Target density of states near the Fermi level for LaAu (Cmcm): a search over thickness of a film with (010) faces

This workflow looks for the thickness of a film with (010) faces that brings the density of states near the Fermi level of LaAu (Cmcm) to 0.76 states/eV per atom, allowing a deviation of 0.02 states/eV per atom, and answers the question with r2SCAN calculations in VASP. Structural relaxation was carried out earlier with PBEsol, and the relaxed structures served as input for these calculations. The available settings are 5.7, 11.4, 17 and 22.7 Å, and runs at any other setting are not possible.

The search begins at 5.7 Å, where the calculation gives 1.08 states/eV per atom. With the starting setting at the edge of what is available and its result above the target, the search can only proceed in one direction. It moves to 11.4 Å, where the calculation returns 0.90 states/eV per atom. The direction of the last step was right but its size was too small, so 17 Å is tried next and gives 0.82 states/eV per atom. The value approached the target but did not reach it, so the next run is made further along, at 22.7 Å, giving 0.77 states/eV per atom. The result is within the tolerance, so the workflow accepts it and stops the search.